Which crystal fits? A target electron–phonon coupling constant among crystals of space group Immm that contain silicon

Which of 8 crystals of space group Immm that contain silicon has an electron–phonon coupling constant of 0.303, within 0.003? We calculate the electron–phonon coupling constant for one candidate at a time. Each run uses r2SCAN in the unnamed plane-wave code.

The table below lists the Drude plasma energy of each candidate from earlier calculations.

```
candidate,Drude plasma energy (eV)
Nb2CuSi2,4.26
Lu2AlSi2,4.53
Nb2PtSi2,3.52
Hf2AlSi2,4.44
Zr2AlSi2,4.27
Nb2CoSi2,3.66
Nb2NiSi2,2.67
Sc2AlSi2,4.32
```

We know something about crystals of space group Immm that contain silicon from earlier results. Their Drude plasma energy and electron–phonon coupling constant mostly rise together. So a candidate with a higher Drude plasma energy likely has a larger electron–phonon coupling constant.

1. First comes Nb2CoSi2. The calculated electron–phonon coupling constant is 0.354.
2. The last result is too high. We therefore try Nb2PtSi2, whose Drude plasma energy of 3.52 eV is lower. This gives 0.304.

Nb2PtSi2 gives 0.304, which is within the tolerance. The search is complete after two runs.